The question here is which of 9 crystals with the cubic perovskite structure that contain oxygen has a Debye temperature of 608 K, within 7 K. The Debye temperature is calculated with r2SCAN in the unnamed code, one candidate at a time. From earlier calculations, the mean nearest-neighbour distance of each candidate is already known. Here they are:

<table>
<tr><th>candidate</th><th>mean nearest-neighbour distance (Å)</th></tr>
<tr><td>KTaO3</td><td>2.16</td></tr>
<tr><td>SrGeO3</td><td>2.06</td></tr>
<tr><td>BaTiO3</td><td>2.16</td></tr>
<tr><td>CaGeO3</td><td>2.02</td></tr>
<tr><td>LiTaO3</td><td>2.13</td></tr>
<tr><td>BaSnO3</td><td>2.24</td></tr>
<tr><td>NaTaO3</td><td>2.14</td></tr>
<tr><td>BaSiO3</td><td>2.05</td></tr>
<tr><td>TaAgO3</td><td>2.14</td></tr>
</table>

Among crystals with the cubic perovskite structure that contain oxygen, a larger mean nearest-neighbour distance has mostly gone with a lower Debye temperature in earlier results. That helped decide which candidate to try.

I started with TaAgO3, which gave 483 K. Since the result is below the target, I moved to a smaller mean nearest-neighbour distance and took SrGeO3 (2.06 Å), which gave 690 K. That is too high, so the next candidate has a larger mean nearest-neighbour distance: LiTaO3, with 2.13 Å. It gave 604 K. With 604 K, LiTaO3 meets the target of 608 K. In all, this took three runs.